### Which of the crystals of three elements has the required electronic permittivity

Our task is to find, among 10 crystals of three elements, a crystal whose electronic permittivity equals 5.639 within 0.200. Calculations with PBE+D3(BJ) in VASP 6.6.1 are carried out for one candidate at a time.

For each candidate, the band gap has already been calculated. The table gives these values.

| candidate | band gap (eV) |
|---|---|
| ZnSn5O6 (Pm) | 0.6 |
| AlPS4 (P222) | 2.5 |
| ScAlO3 (P3m1) | 3.6 |
| Au2BrCl (I-4m2) | 1.6 |
| LiH2N (P4_2/ncm) | 3.5 |
| AlPS4 (P-42c) | 2.4 |
| ZrSn2S6 (P-3m1) | 0.9 |
| Au4BrCl3 (Imm2) | 1.6 |
| GaAlP2 (P3m1) | 1.5 |
| NaH2N (P4_2/ncm) | 2.6 |

Earlier results for crystals of three elements show that those with a larger band gap mostly have a lower electronic permittivity. This guides the choice of the next candidate.

1. Starting with ZnSn5O6, we obtain 7.430.
2. The value lies above the target, which points to a crystal with a larger band gap. For GaAlP2, with 1.5 eV, the result is 9.190.
3. For GaAlP2, the value moved away from the target rather than toward it. The band gap is therefore not the only factor, and the search goes on. Since the value is too high, the next candidate should have a larger band gap. We choose LiH2N (3.5 eV), which gives 3.028.
4. Assuming a straight-line relation between the last two results, we arrive at a band gap of about 2.7 eV. Taking NaH2N, at 2.6 eV the nearest remaining, we find 2.950.
5. Contrary to the guide, the value for NaH2N departs from the target. The band gap does not account for everything, and the search is continued. As the result is too low, we proceed to Au2BrCl, whose band gap of 1.6 eV is smaller. The calculation gives 5.626.

This meets the requirement, and the search is complete after five runs.